### Target in-plane stress of TaAlPb2O6 (P4/mmm): scan over biaxial strain in the (001) plane

The task was to find the biaxial strain in the (001) plane at which the in-plane stress of TaAlPb2O6 (P4/mmm) reached -2.961 GPa, within 0.400 GPa. This was answered with calculations using PET-OMAD-S+D3(BJ) in UPET. The available settings were -1, -0.5, +0.5 and +1 %, and no runs were made at other values.

Starting at -0.5 %, the calculation returned -2.020 GPa. The result was too high, and it is known that more stretching needs more tensile stress. The search therefore moved to -1 %, which gave -4.133 GPa. The search ended without a match. Between -1 % and -0.5 %, which are neighbours among the available settings, the result crossed -2.961 GPa, yet neither value was close enough. Of the two, -0.5 % was closer with -2.020 GPa. Interpolating linearly gave an estimate of about -0.72 %.